Target mean nearest-neighbour distance among crystals with the rutile structure

This search goes through 15 crystals with the rutile structure to find a mean nearest-neighbour distance of 2.41 Å within 0.04 Å. The calculations use PET-OMAD-S in UPET 0.3.1, one candidate at a time. The candidates and their known mean atomic masses are listed below.

| candidate | mean atomic mass (u) |
|---|---|
| K2O | 31 |
| WS2 | 83 |
| TiO2 | 27 |
| PbI2 | 154 |
| CaBr2 | 67 |
| MgF2 | 21 |
| VO2 | 28 |
| PbCl2 | 93 |
| BeH2 | 4 |
| HfO2 | 70 |
| Ti2N | 37 |
| ZrO2 | 41 |
| GeO2 | 35 |
| Na2O | 21 |
| RhSe2 | 87 |

Among crystals with the rutile structure, a higher mean atomic mass mostly goes with a larger mean nearest-neighbour distance. This is known from earlier results. We use it to choose the next candidate.

The first candidate is HfO2, with a mean nearest-neighbour distance of 2.08 Å. The result is below the target. A higher mean atomic mass is chosen next: PbCl2, with 93 u, which gives 2.87 Å. The last two results, joined by a straight line, point to a mean atomic mass of about 80 u. WS2 is nearest among those left (83 u) and gives 2.36 Å. From a straight line through the last two results, the target lies at a mean atomic mass of about 84 u. The next candidate is RhSe2, with 87 u. Its result is 2.43 Å. This crystal is the one that was sought. Its value matches the target of 2.41 Å within the tolerance.